### Looking through crystals of space group Fm-3m for a given maximum zone-centre phonon frequency without LO shift

Among 14 crystals of space group Fm-3m, we want the one that reaches a maximum zone-centre phonon frequency without LO shift of 184.7 cm⁻¹, within 20.0 cm⁻¹. We compute the maximum zone-centre phonon frequency without LO shift with HSE06 in the unnamed plane-wave code, one crystal after another. Here is the mean atomic mass for all the candidates, known before we begin:

| candidate | mean atomic mass (u) |
|---|---|
| Ba2ZrTaO6 | 64.3 |
| WMo3 | 117.9 |
| TiPd7 | 99.1 |
| Rh7Sn | 104.9 |
| TiCu3 | 59.6 |
| Ta3W | 181.7 |
| Zn2Ni6C | 55.0 |
| Ba2ScTaO6 | 59.7 |
| Mg2Sc6C | 36.7 |
| KBaV2O6 | 37.4 |
| Ba2TaInO6 | 66.6 |
| TaNb3 | 114.9 |
| NbMo3 | 95.2 |
| Ba2TiTaO6 | 59.9 |

Earlier results for crystals of space group Fm-3m show that those with a higher mean atomic mass mostly have a lower maximum zone-centre phonon frequency without LO shift. We use that to pick which candidate to try. First up is KBaV2O6. It comes out at 730.1 cm⁻¹. That is too high, so we pick a crystal with a higher mean atomic mass: TaNb3, at 114.9 u, which gives 205.9 cm⁻¹. A straight line through the last two results puts the target at a mean atomic mass of about 118.0 u. Of the crystals left, WMo3 comes nearest, at 117.9 u, and gives 238.1 cm⁻¹. The rule of thumb fails for WMo3, whose result moves away from the target. We note that mean atomic mass isn't all that counts and keep going. Since we're above the target, we try Ta3W, with its higher mean atomic mass of 181.7 u. It gives 180.5 cm⁻¹. So this is the crystal we are looking for, and we stop after four runs.